The question here is which of 12 crystals of three elements has an effective electron mass of 0.15 mₑ, within 0.03 mₑ. The effective electron mass is calculated with HSE06 in VASP 6.6.1, one candidate at a time. All crystal structures were first relaxed with PBEsol, and the calculations were then done on those structures.

Earlier calculations provide the band gap for all candidates. They are collected here.

| candidate | structure | band gap (eV) |
|---|---|---|
| ScBN2 | P3m1 | 3.2 |
| Zn6TeS5 | P31m | 3.0 |
| Zn2GeO4 | spinel | 3.4 |
| Hg6TeS5 | P31m | 0.3 |
| KHS | Pmc2_1 | 4.1 |
| InBN2 | P3m1 | 1.9 |
| Al2AsP | Pmn2_1 | 2.3 |
| PbTiO3 | Amm2 | 3.0 |
| Mg2GeO4 | spinel | 5.1 |
| ZnCd3Te4 | P-43m | 1.7 |
| Cd6TeS5 | P31m | 2.0 |
| GaBN2 | P3m1 | 4.8 |

We rely on a trend seen in earlier results for crystals of three elements. Those with a larger band gap mostly have a larger effective electron mass.

For the first candidate, Mg2GeO4, the effective electron mass comes out as 0.35 mₑ.

Since the result exceeds the target, the next choice is KHS, whose band gap of 4.1 eV is smaller. It yields 0.50 mₑ.

The rule of thumb fails for KHS, whose result lies further from the target. So the band gap is not the only thing that counts. We continue the search. Since the result exceeds the target, the next choice is Al2AsP, whose band gap of 2.3 eV is smaller. It yields 0.31 mₑ.

A straight line through the last two results puts the target at a band gap of about 0.8 eV. Of the remaining candidates, Hg6TeS5 comes nearest (0.3 eV), and it gives 0.03 mₑ.

A linear estimate from the last two results points to a band gap of about 1.2 eV. The closest candidate left is ZnCd3Te4, at 1.7 eV. It gives 0.11 mₑ.

From a linear estimate based on the last two results, the target should lie at a band gap of roughly 2.4 eV. We take Cd6TeS5, whose band gap of 2.0 eV is nearest, and get 0.16 mₑ.

That matches the target of 0.15 mₑ, so this crystal is the one sought.